We seek, among 9 crystals that contain tantalum, one whose density of states near the Fermi level is 0.606 states/eV per atom within 0.010 states/eV per atom, calculating the density of states near the Fermi level of one candidate at a time with PBE in CP2K. The crystal structures were relaxed beforehand with PBEsol.

Known in advance, the mean atomic mass of every candidate:

```json
[
  {"candidate": "Ta2Nb3CN4", "structure": "Amm2", "mean atomic mass (u)": 70.9},
  {"candidate": "ScTaGe2S6", "structure": "Fm-3m", "mean atomic mass (u)": 56.4},
  {"candidate": "HfTaSi2", "structure": "R-3m", "mean atomic mass (u)": 103.9},
  {"candidate": "Ta2Ni", "structure": "I4/mcm", "mean atomic mass (u)": 140.2},
  {"candidate": "Ta3NbC4", "structure": "I4/mmm", "mean atomic mass (u)": 85.5},
  {"candidate": "Ta2Nb2CN3", "structure": "C2/m", "mean atomic mass (u)": 75.2},
  {"candidate": "TiTaC2", "structure": "P4/mmm", "mean atomic mass (u)": 63.2},
  {"candidate": "TaNi2", "structure": "I4/mmm", "mean atomic mass (u)": 99.4},
  {"candidate": "TaWMoN3", "structure": "P-6", "mean atomic mass (u)": 83.8}
]
```

The choice is guided by earlier results for crystals that contain tantalum, in which those with a higher mean atomic mass mostly also have a higher density of states near the Fermi level.

Run 1, Ta2Nb3CN4: 0.324 states/eV per atom.

Since the last result is too low, the next candidate has a higher mean atomic mass: HfTaSi2, at 103.9 u, giving 0.519 states/eV per atom.

The result falls short of the target. Next: Ta2Ni, whose mean atomic mass is higher (140.2 u). Result: 0.971 states/eV per atom.

Result: no crystal found. From the results so far and the rule that guided the search, the wanted crystal should have a mean atomic mass between 103.9 u and 140.2 u. No untried candidate lies in this interval. Closest result: HfTaSi2, with 0.519 states/eV per atom.